### Finding the biaxial strain in the (0001) plane at which TaWSe4 (P-6m2) reaches a set density

Sought is the biaxial strain in the (0001) plane that brings the density of TaWSe4 (P-6m2) to 8.694 g/cm³, to within 0.010 g/cm³, as calculated with rev-vdW-DF2 in VASP 6.6.1. Runs can be done only at 0, +0.5, +1 and +1.5 %.

A first calculation at 0 % yields 8.831 g/cm³. Known from physics: stretching a crystal usually lowers its density. With the current value too high, the search moves to +0.5 % and obtains 8.760 g/cm³. Drawing a straight line through the last two results puts the target at about +0.96 %, so +1 % is run next and gives 8.689 g/cm³. That result is close enough to the target of 8.694 g/cm³, and the search stops after three runs.

The table below collects every run from the steps above, in the order they were carried out.

```
strain (%),density (g/cm³)
0,8.831
0.5,8.760
1,8.689
```